# Which of the crystals of space group I-42m has the required effective electron mass

We look among 8 crystals of space group I-42m for one with an effective electron mass of 2.73 mₑ, to within 0.02 mₑ. Each candidate is calculated separately with r2SCAN in the unnamed plane-wave code. The table below lists the band gap of each candidate, taken from earlier calculations.

```
candidate,band gap (eV)
TaCu3S4,0.753
MgAg2SnS4,0.971
ZrZnCu2Se4,0.999
GaCd2CuS4,0.984
YAl2BiO6,3.227
Na4Zn3HgAs4,0.427
Zr3TiO8,3.880
BeAl2SiP4,1.629
```

For crystals of space group I-42m, previous results indicate that the effective electron mass mostly rises with the band gap: a larger band gap tends to mean a larger effective electron mass. The choice of candidate follows this trend. The calculation for TaCu3S4, our first candidate, returns 0.50 mₑ. Since the value is too low, the next choice is Zr3TiO8, whose band gap of 3.880 eV is larger. It yields 2.74 mₑ. This crystal falls within the tolerance of the target, so the search ends with it.